Setting the minimum direct gap of PbTiO3 (I4/m) by adjustment of the biaxial strain in the (110) plane

For PbTiO3 (I4/m), the aim is a minimum direct gap of 2.13 eV, within 0.01 eV, and the quantity to be varied is the biaxial strain in the (110) plane. The calculations were carried out at the PBEsol level in SIESTA. Calculations are, however, available only at -1, 0, +1 and +2 %, so the answer must be drawn from these settings alone.

The calculation at -1 % returns 2.21 eV. At the extreme setting tried first, the value came out too high. This leaves only the settings on one side of it, and of these +1 % is the next to be tried, yielding 2.14 eV. As this is within the tolerance of the target, the search is complete, having required two runs in all.